For ZrTiZn2O6 (C2/m), the biaxial strain in the (001) plane is varied until the band gap is 2.308 eV within 0.003 eV. Each run is a PBE calculation in the unnamed code. The settings open to us are limited to -2, -1, 0, +1 and +2 %.

Run one is at -2 % and gives 2.232 eV. 0 % comes next, because the first run, made at an extreme setting, gave too low a value and left settings on one side only. Result: 2.282 eV. By a straight line through the last two points, the target lies at about +1.0 %. The run at +1 %, the closest setting available, gives 2.306 eV. The search ends with this run, as the result lies within the tolerance.